The task is to find the strain along [1-100] under uniaxial stress that brings the minimum direct gap of AlGaIn2O6 (R3) to 1.879 eV, within 0.007 eV. Each run is a calculation with PBE in CP2K. Only the settings -2.4, -1.2, 0, +1.2 and +2.4 % can be computed. Values between them are not available.

The search starts at -1.2 %, which gives 1.948 eV. So far the value is too high. To learn which way to go, we calculate at +1.2 % as well. This gives 1.877 eV. That value falls within the tolerance, and the search stops here.